For MoC (WC type), I'm looking for the pressure that gives a c-axis Drude plasma energy of 3.836 eV ± 0.008 eV, using PBE in Quantum ESPRESSO 7.5. For this check, the available settings are 0, 3, 6, 9 and 12 GPa, so the answer has to come from one of those.

Run 1 at 12 GPa comes out at 3.965 eV. The value from the first run is too high, and that run used the end setting of the range. So the only settings worth trying are on the opposite side. With 9 GPa the result is 3.931 eV. A linear estimate gives about 0.6 GPa. The closest available setting is 0 GPa, with 3.820 eV. The results at 0 GPa and 9 GPa bracket the target. The run at 6 GPa, which lies between them, gives 3.896 eV. With the target bracketed by 0 GPa and 6 GPa, 3 GPa is the next setting to try, and it gives 3.859 eV. This search ends without a match. The target, 3.836 eV, falls between the results for the neighbouring settings 0 GPa and 3 GPa, and neither is close enough. 0 GPa comes nearest, with 3.820 eV. A linear estimate puts the target at roughly 1.2 GPa.

Below is the full list of runs, in the order I made them.

```
pressure (GPa)  c-axis Drude plasma energy (eV)
12                                        3.965
9                                         3.931
0                                         3.820
6                                         3.896
3                                         3.859
```